### Solving for share of Mn replaced by Re: the density of MnInNi2 (Heusler)

Which share of Mn replaced by Re yields a density of 11.366 g/cm³ (within 0.200 g/cm³) for MnInNi2 (Heusler)? We answer with SevenNet-l3i5 calculations in SevenNet 0.13.0. The set of possible settings consists of 0, 25, 50, 75 and 100 % and nothing in between.

A first run at 100 % returns 12.284 g/cm³. We start at the end of the available settings, and the value comes out too high. The remaining settings all lie on one side, so we take 50 % next and find 10.431 g/cm³. A linear estimate puts the target at about 75 %. The closest available setting is 75 %, which yields 11.321 g/cm³. That is close enough to the target 11.366 g/cm³, and the search ends. It takes three runs in total.